Among 9 crystals of space group I4/mmm, we search for one with an elastic constant C33 of 416.2 GPa, within 20.0 GPa. Candidates are calculated one at a time with MACE-MPA-0 in MACE 0.3.16. The table lists the mean nearest-neighbour distance of the candidates, taken from earlier calculations.

| candidate | mean nearest-neighbour distance (Å) |
|---|---|
| HfTa2O6 | 2.17 |
| Y2NiO4 | 2.05 |
| As2SeO2 | 2.31 |
| Co2Ir | 2.53 |
| Sr4TaNbAl2O12 | 2.11 |
| Hf3C2N | 2.28 |
| La2PO2 | 2.56 |
| YIn2BN4 | 1.88 |
| La2As | 3.14 |

For crystals of space group I4/mmm, earlier results show that a larger mean nearest-neighbour distance mostly goes with a lower elastic constant C33, and the choice of candidates follows this. The elastic constant C33 of As2SeO2, the first candidate, comes out as 116.4 GPa. Since the value falls short of the target, YIn2BN4 follows, with a smaller mean nearest-neighbour distance (1.88 Å) and a result of 482.0 GPa. A linear estimate from the last two results gives a mean nearest-neighbour distance of about 1.96 Å. The closest remaining candidate, Y2NiO4 at 2.05 Å, yields 371.5 GPa. After three runs, the search ends without a match. The results so far and the rule guiding the search place the wanted mean nearest-neighbour distance between 1.88 Å and 2.05 Å, and no untried candidate falls in that range. The closest result was that of Y2NiO4, at 371.5 GPa.